To find the strain along [001] under uniaxial stress at which ScAlN2 (C2/m) has a volume per atom of 9.889 Å³ (within 0.009 Å³), I ran a series of PBE calculations with CP2K. The calculations can only be done at -3, -2, -1 and 0 %, not at values in between.

A first calculation at -1 % comes out at 10.014 Å³. Because stretching a crystal usually gives it more volume, a result that is too high points toward -3 %. Running that setting gives 9.895 Å³. This is close enough to the target of 9.889 Å³, and the search ends after two runs.